Which of 15 crystals that contain germanium has an elastic constant C11 of 384.92 GPa, within 10.00 GPa? To find out, the elastic constant C11 is calculated with SevenNet-l3i5 in SevenNet for one candidate at a time.

The table that follows lists the volume per atom of each candidate, taken from earlier calculations.

```
candidate	structure	volume per atom (Å³)
TaNb3Zn2Ge4Sb2	I4mm	18.475
Si3Ge2Sn	P3m1	23.701
Cd4SiGeO8	P3m1	14.194
Zr3Co3SiGe2	P-6	15.312
Sr2CrGeO6	P-3m1	13.058
Mn3Ni3Ge2	R-3m	11.473
Si5GeSn2	P3m1	24.518
ZrPtGe	half-Heusler	19.961
MgCdGeSnO6	R3	11.686
Co4NiGe10	I4/mmm	14.846
GePb2S3	P-3m1	24.763
HfGeO4	I4_1md	11.288
Ge4Sn5C	R3m	26.654
Zr3Co3Si2Ge	P-6	15.057
CaTi2GeO6	Fm-3m	11.735
```

Earlier results for crystals that contain germanium show that those with a larger volume per atom mostly have a lower elastic constant C11. This trend guides the choice of candidates.

1. For Cd4SiGeO8, the first candidate, the calculation gives 101.20 GPa.
2. With the last value too low, HfGeO4 is taken next, as its volume per atom (11.288 Å³) is smaller. The calculation yields 383.76 GPa.

Here the target of 384.92 GPa is met, and the crystal in question has been found after two runs.